Searching over biaxial strain in the (110) plane for a target density in Si (diamond)

The aim here is to find the biaxial strain in the (110) plane that gives Si (diamond) a density of 2.36 g/cm³, within 0.01 g/cm³. I ran the calculations with spline MEAM in LAMMPS. Runs can be done at -1, 0, +1 and +2 % and at no other setting.

My first run was at 0 %. It gave 2.33 g/cm³. The value so far is too low. Since stretching a crystal usually lowers its density, I moved to −1 %, which gave 2.36 g/cm³. Since this lies within the tolerance, no further runs were needed. The search took two runs in total.